Calculations with PET-MAD-S 1.6 in UPET 0.3.1 were used to find the biaxial strain in the (0001) plane at which the density of AlGa3In2Sb6 (P3m1) is 5.279 g/cm³, within 0.008 g/cm³. Only -0.5, 0, +0.5 and +1 % can be run, and nothing in between.

The initial calculation at 0 % gives 5.340 g/cm³. The last value is too high, and stretching a crystal usually lowers its density. The next setting is therefore +1 %, with a result of 5.257 g/cm³. The last two runs, joined by a straight line, reach the target at roughly +0.73 %. At +0.5 %, the nearest possible setting, the result is 5.298 g/cm³. No setting hits the target. +0.5 % and +1 % are neighbours and bracket 5.279 g/cm³, but neither result is within the tolerance. The closest is +0.5 %, at 5.298 g/cm³. Linear interpolation between the two puts the target at about +0.73 %.